Here the search runs over 10 crystals that contain germanium: the aim is an effective electron mass of 0.758 mₑ, within 0.030 mₑ, and each candidate is calculated on its own with HSE06 in the unnamed code.

Earlier calculations already give the minimum direct gap of each candidate, as the table below shows.

```json
[
  {"candidate": "TiGeN2O", "structure": "Cc", "minimum direct gap (eV)": 4.077},
  {"candidate": "Mg2GeSnS6", "structure": "R3", "minimum direct gap (eV)": 2.268},
  {"candidate": "TiNiGe", "structure": "half-Heusler", "minimum direct gap (eV)": 1.856},
  {"candidate": "Ga4GeSb2Se", "structure": "I-42m", "minimum direct gap (eV)": 0.633},
  {"candidate": "GeSe2", "structure": "I-42d", "minimum direct gap (eV)": 2.807},
  {"candidate": "Cd2Ge2AsP3", "structure": "C2", "minimum direct gap (eV)": 1.355},
  {"candidate": "Cu2HgGeTe4", "structure": "I-42m", "minimum direct gap (eV)": 0.433},
  {"candidate": "MgBeGe2As4", "structure": "I-4", "minimum direct gap (eV)": 1.516},
  {"candidate": "IrGeP", "structure": "Pmn2_1", "minimum direct gap (eV)": 1.098},
  {"candidate": "Al4GeSb2Se", "structure": "I-42m", "minimum direct gap (eV)": 1.376}
]
```

Previous results for crystals that contain germanium suggest a useful rule: where the minimum direct gap is larger, the effective electron mass is mostly larger too. The search makes use of this.

The search opens with Cd2Ge2AsP3, and the result is 0.090 mₑ. To bring the value up, the next choice has a larger minimum direct gap: GeSe2, at 2.807 eV, giving 0.665 mₑ. Too low, so we turn to a larger minimum direct gap, choosing TiGeN2O (4.077 eV), which gives 1.969 mₑ. Here the search runs out of candidates. The guiding rule and the figures gathered over three runs suggest that the crystal in question ought to have a minimum direct gap between 2.807 eV and 4.077 eV. None of the untried crystals falls within those bounds, however. The best result remains that of GeSe2, at 0.665 mₑ.